Using Quantum ESPRESSO with r2SCAN, we calculate the band gap of 12 crystals of space group R3m that contain oxygen, one at a time, looking for a value of 5.90 eV within 0.20 eV. Before these calculations, all structures were relaxed using PBE.

We already know the mean atomic mass of all the candidates. The values are listed below.

```
candidate   mean atomic mass (u)
Cu3AgSO                     57.8
RbClO3                      33.8
KIO3                        42.8
K2TaNbO6                    44.8
ZrHf4C4O                    86.9
KBrO3                       33.4
NaNbO3                      32.8
KClO3                       24.5
Mg2Zn2HgO5                  46.0
Y2ZnO4                      43.9
BaSrTi2O6                   41.7
SrTiO3                      36.7
```

Previous work on crystals of space group R3m that contain oxygen shows that a higher mean atomic mass mostly comes with a smaller band gap, which gives us a sensible order in which to try the candidates. The first candidate is Mg2Zn2HgO5, whose band gap comes out at 0.34 eV. To bring the value up, we pick a crystal with a lower mean atomic mass: KClO3, at 24.5 u. This gives 5.75 eV. This is the crystal we were looking for, so the search stops here.